Sought: the biaxial strain in the (010) plane at which W2MoN3 (Amm2) has a density of 13.26 g/cm³, within 0.05 g/cm³. Calculations with BLYP in SIESTA. Only the settings -3, -1.5, 0, +1.5 and +3 % are available for runs.

At 0 % the value is 13.01 g/cm³. The value so far is too low. Since stretching a crystal usually lowers its density, the next setting is -3 %, which gives 13.51 g/cm³.

The last two runs, joined by a straight line, put the target near -1.5 %. At -1.5 %, the closest setting available: 13.27 g/cm³. That matches 13.26 g/cm³ within tolerance, and the search stops here, after three runs.